At which pressure does the entropy at 298 K of BaMoO4 (I4_1/a) come to 24.22 J/(K·mol of atoms), within 0.10 J/(K·mol of atoms)? This is found out here by a series of calculations with PBEsol, carried out in VASP 6.6.1. It should be kept in mind that runs are possible at 0, 3, 6 and 12 GPa and at no other settings.

The first run is made at 0 GPa, and a value of 25.17 J/(K·mol of atoms) is obtained. A value that is too high was found at the first setting, which lies at the edge of the available range. All remaining candidates are on one side of it. 3 GPa is therefore chosen, and the result is 24.24 J/(K·mol of atoms). The result is close enough to the target, 24.22 J/(K·mol of atoms), and no further runs are needed. In total, two runs were made.